Here is our question. Which of 9 crystals with the rock-salt structure has a volume per atom of 12.65 Å³, within 0.20 Å³? We calculate the volume per atom for one candidate at a time, using BLYP in SIESTA.

The mean atomic mass does not need to be calculated. The table below gives it for every candidate.

| candidate | mean atomic mass (u) |
|---|---|
| HfC | 95.3 |
| AlN | 20.5 |
| CdS | 72.2 |
| NbN | 53.5 |
| NiH | 29.9 |
| TaC | 96.5 |
| TiN | 30.9 |
| ZrN | 52.6 |
| ScN | 29.5 |

Earlier work on crystals with the rock-salt structure gives us a hint. If the mean atomic mass is higher, the volume per atom is mostly larger as well. We follow this hint when choosing. We start with AlN. The calculation gives 8.77 Å³. The target is higher than this. We move to a crystal with a higher mean atomic mass. That is ZrN, at 52.6 u. The result is 12.62 Å³. So this crystal matches the target of 12.65 Å³. We can stop the search now.